## Search over biaxial strain in the (0001) plane for a wanted volume per atom of MnTe (NiAs type)

Calculations with PBEsol in GPAW were used to find the biaxial strain in the (0001) plane at which MnTe (NiAs type) has a volume per atom of 20.961 Å³, within 0.050 Å³. Only -1, 0, +1 and +2 % are available as settings for these runs.

A first run was made at 0 % and gave 21.130 Å³.

Because the result so far was too high and stretching a crystal usually gives it more volume, −1 % was chosen next. It gave 20.869 Å³. The target of 20.961 Å³ could not be met within the tolerance. It falls between the results for −1 % and 0 %, two neighbouring settings, and of these −1 % is closer, with 20.869 Å³. Interpolating linearly between the two results places the target at about −0.6 %.